**Finding a crystal with a target maximum zone-centre phonon frequency without LO shift among crystals that contain antimony**

Which of 10 crystals that contain antimony has a maximum zone-centre phonon frequency without LO shift of 219 cm⁻¹, within 20 cm⁻¹? We calculate the maximum zone-centre phonon frequency without LO shift for one candidate at a time, with LDA in CP2K.

From earlier calculations we already know the mean nearest-neighbour distance for each candidate:

<table>
<tr><th>candidate</th><th>structure</th><th>mean nearest-neighbour distance (Å)</th></tr>
<tr><td>B3SbAsP</td><td>P3m1</td><td>2.02</td></tr>
<tr><td>Ga2SbP</td><td>R-3m</td><td>2.61</td></tr>
<tr><td>Al2InSb3</td><td>Imm2</td><td>2.66</td></tr>
<tr><td>GaIn3SbAs3</td><td>Amm2</td><td>2.59</td></tr>
<tr><td>Al2SbP</td><td>P-4m2</td><td>2.45</td></tr>
<tr><td>Bi2Sb2Te5S</td><td>Cm</td><td>2.97</td></tr>
<tr><td>GaInSb2</td><td>R-3m</td><td>2.88</td></tr>
<tr><td>Sb2S3</td><td>R-3m</td><td>2.70</td></tr>
<tr><td>GeSb2Te3S</td><td>R3m</td><td>2.87</td></tr>
<tr><td>BSbP2</td><td>P-3m1</td><td>2.10</td></tr>
</table>

We can use a trend from earlier results: in crystals that contain antimony, a larger mean nearest-neighbour distance usually comes with a lower maximum zone-centre phonon frequency without LO shift.

We start with Al2SbP. Its maximum zone-centre phonon frequency without LO shift comes out as 391 cm⁻¹. That is too high, so the next crystal should have a larger mean nearest-neighbour distance: Al2InSb3, with 2.66 Å. It gives 316 cm⁻¹. A linear estimate from the last two results points to a mean nearest-neighbour distance near 2.93 Å. The closest remaining candidate is Bi2Sb2Te5S, at 2.97 Å, which gives 169 cm⁻¹. A straight line through the last two results puts the target at a mean nearest-neighbour distance of about 2.86 Å. Of the crystals left, GeSb2Te3S (2.87 Å) comes nearest, and it gives 217 cm⁻¹. That matches 219 cm⁻¹ closely enough, and we have found our crystal.